Adjusting the pressure to reach a set band gap in ZnSnO2 (P4mm)

We sought the pressure at which the band gap of ZnSnO2 (P4mm) reaches 1.0 eV to within 0.1 eV, using r2SCAN+D3(BJ) calculations in GPAW 26.7.0. The structures were not relaxed in this step but had already been optimised with PBE+D3(BJ). Runs are available at 0, 2, 4 and 6 GPa and at no other settings.

We began at 0 GPa, which yielded 1.7 eV. An extreme setting was used for the first run, and its value exceeded the target. The remaining candidates therefore all lay to one side of it. Moving to 2 GPa gave 1.3 eV. A straight line through the last two points reaches the target at about 3.5 GPa. The nearest available setting is 4 GPa, which gave 1.0 eV. The result is within the tolerance, and no further runs were needed. In total the search took three runs.